Calculations with GPAW 26.7.0 at the PBEsol level were carried out candidate by candidate to find which of 12 films with (11-20) faces has an electron affinity of 3.928 eV within 0.040 eV. Prior to these calculations, all structures were relaxed with PBE. Earlier calculations provide the band gap for every candidate, as summarized below.

```
candidate          crystal structure                    film  band gap (eV)
AlInSbAs(11-20)                  R3m                   4.4 Å           1.44
CdHgS2(11-20)                    R3m                  10.5 Å           0.94
GeSn2Te2Se(11-20)               P3m1                   8.7 Å           0.77
GaInP2(11-20)                   P3m1                   4.0 Å           1.88
Si2GeSn(11-20)                   R3m         6.2 Å, H-capped           1.42
SiSnC2(11-20)                 P6_3mc                   8.4 Å           0.36
GeSn(11-20)                     R-3m         8.8 Å, H-capped           0.29
AlGaAsN(11-20)                  P3m1                   7.2 Å           0.47
Ga3Sb2As(11-20)                 P3m1                   6.4 Å           0.22
GaIn2SbP2(11-20)                P3m1                   4.3 Å           1.60
BN(11-20)                   wurtzite                   3.8 Å           2.11
Ga4BiSbP2(11-20)                   –  8 Å, Bi at the surface           1.00
```

Since earlier results for films with (11-20) faces show that a larger band gap mostly goes with a smaller electron affinity, the candidates are chosen with this in mind.

A first calculation for Ga4BiSbP2(11-20) gives 3.592 eV.

Since the result falls short of the target, we moved to a smaller band gap and calculated AlGaAsN(11-20) (0.47 eV), obtaining 4.607 eV.

On a linear estimate from the two most recent results, the target corresponds to a band gap near 0.82 eV. The closest remaining candidate is GeSn2Te2Se(11-20), at 0.77 eV. Its result is 3.923 eV.

This crystal is therefore the one that was looked for, and the search ends after three runs.